# Finding the pressure that gives Si2Ge (Imma) a target band gap

The goal is a band gap of 0.38 eV, within 0.01 eV, for Si2Ge (Imma), and the setting we vary is the pressure. All runs use PBEsol in GPAW 26.7.0. Because runs can only be done at 0, 1.5, 3, 4.5 and 6 GPa, the question has to be settled at one of these settings.

Starting from 1.5 GPa, the result is 0.35 eV. That is below the target. To see which way the value moves, we also ran at 0 GPa and obtained 0.38 eV. With that, the result sits within the tolerance of the target, and the search closes after two runs.